The mean nearest-neighbour distance of Cd2TeSe (R3m) depends on the biaxial strain in the (0001) plane. Runs with PBE in SIESTA are used to find where it comes to 2.766 Å, within 0.002 Å. Runs can only be done at -3, -1.5, 0, +1.5 and +3 %. Nothing in between is available.

At 0 %, the first calculation yields 2.760 Å.

So far the result is too low. It is known that stretching a crystal usually moves its atoms apart. This points to +1.5 % as the next setting, and it gives 2.771 Å. The search ends without a setting inside the tolerance. 2.766 Å falls between the results for 0 % and +1.5 %. Closest: +1.5 %, with 2.771 Å. Interpolating linearly between the two gives roughly +0.8 %.